# Biaxial strain in the (0001) plane as a control of the volume per atom in Mg3ZnSi2O8 (R-3m)

This section locates, by rigid-ion Morse calculations in LAMMPS 22 Jul 2025, the biaxial strain in the (0001) plane for which the volume per atom of Mg3ZnSi2O8 (R-3m) equals 9.698 Å³ within 0.020 Å³. Calculations are available only at 0, +0.8, +1.6 and +2.4 %.

Starting at 0 %, we obtain 9.603 Å³.

The value so far is too low. Since stretching a crystal usually gives it more volume, the next run used +0.8 %, which gave 9.706 Å³.

The result meets the target of 9.698 Å³ within the tolerance, ending the search after two runs.

An interpolation between the runs puts the setting for exactly 9.698 Å³ at about +0.738 %.